Screening crystals of space group R-3m by band gap

Search among 10 crystals of space group R-3m for a band gap of 0.534 eV, within 0.030 eV. Each candidate is calculated separately with WC, using Elk 10.4.9. The structures used here are those relaxed with r2SCAN.

Known in advance for every candidate: the mean atomic mass.

| candidate | mean atomic mass (u) |
|---|---|
| ZnSnN2 | 53.03 |
| WMo3 | 117.92 |
| MgSe2 | 60.75 |
| ZnSiN2 | 30.37 |
| ZnGeN2 | 41.51 |
| HfW | 181.17 |
| ScTlSe2 | 101.82 |
| AgBiTe2 | 143.01 |
| Nb2W3Mo3 | 128.15 |
| Sn2SeS3 | 68.76 |

Within crystals of space group R-3m, earlier results show that candidates with a higher mean atomic mass mostly have a smaller band gap. The next candidate is chosen accordingly. First candidate: Nb2W3Mo3, with 0.000 eV. The value is below the target. The next candidate, ScTlSe2, has a lower mean atomic mass of 101.82 u and yields 0.538 eV. This is the crystal that was looked for. The search took two runs.